Among 14 crystals of space group C2/m, one with a bulk modulus of 131 GPa ± 7 GPa is sought. Each candidate is calculated in turn, using PBEsol in the unnamed code.

The table below lists the volume per atom of every candidate, taken from earlier calculations.

| candidate | volume per atom (Å³) |
|---|---|
| EuGaO3 | 13.7 |
| ZrHf2TiN4 | 11.0 |
| Mg6Se5S | 19.8 |
| In5Ag2 | 22.2 |
| Sc3Al2N5 | 10.1 |
| Al2CuRh | 13.5 |
| HfCu2Se3 | 20.1 |
| Si4Ge | 20.5 |
| YS2 | 22.1 |
| Sc3Al2InN6 | 10.6 |
| Ce3HfO8 | 12.5 |
| Cs3La2LuS6 | 29.9 |
| Lu3InN4 | 13.0 |
| NbCo4Mo | 12.1 |

The choice relies on earlier results for crystals of space group C2/m: where the volume per atom is larger, the bulk modulus is mostly lower. Starting with Sc3Al2InN6, the calculation gives 212 GPa. Too high. Next is EuGaO3, with the larger volume per atom of 13.7 Å³, giving 135 GPa. This crystal matches the target of 131 GPa. The search ends after two runs.